**A search over films with (11-20) faces for a given electron affinity**

We want to find, among 12 films with (11-20) faces, one with an electron affinity of 4.6 eV, give or take 0.1 eV. I calculate the electron affinity with PBE+D3(BJ) in CP2K for one candidate after the other. I should mention that the geometries were relaxed with PBE before these calculations were done. We already have the band gap of each candidate from earlier calculations. I have listed them here:

| candidate | crystal structure | film | band gap (eV) |
|---|---|---|---|
| Al3As2P(11-20) | P3m1 | 10.0 Å | 0.899 |
| GaInAsN(11-20) | P3m1 | 7.6 Å | 0.525 |
| MgZnO2(11-20) | P3m1 | 9.9 Å | 2.059 |
| ZnHgSe2(11-20) | P3m1 | 4.2 Å | 1.977 |
| InAs(11-20) | wurtzite | 8.7 Å | 1.027 |
| SiPbC2(11-20) | P3m1 | 3.4 Å | 0.826 |
| Al3Ga2SbAs4(11-20) | R3m | 4.1 Å | 1.707 |
| AlGaPN(11-20) | R3m | 3.5 Å | 2.461 |
| AlSb(11-20) | wurtzite | 4.4 Å | 1.540 |
| AlIn2As3(11-20) | P3m1 | 4.3 Å | 1.728 |
| Al2Ga3As3P2(11-20) | R3m | 8.0 Å | 1.147 |
| AlInSbN(11-20) | R3m | 3.9 Å | 1.471 |

For films with (11-20) faces, earlier results suggest that the band gap and the electron affinity mostly move in opposite directions: a larger band gap tends to mean a smaller electron affinity. I chose the candidates with this in mind. The first candidate was InAs(11-20), with an electron affinity of 4.0 eV. Since the result is below the target, I moved to a smaller band gap and took GaInAsN(11-20) (0.525 eV), which gave 4.6 eV. Since that is close enough to 4.6 eV, this crystal is the one the search was meant to find, and the search ends after two runs.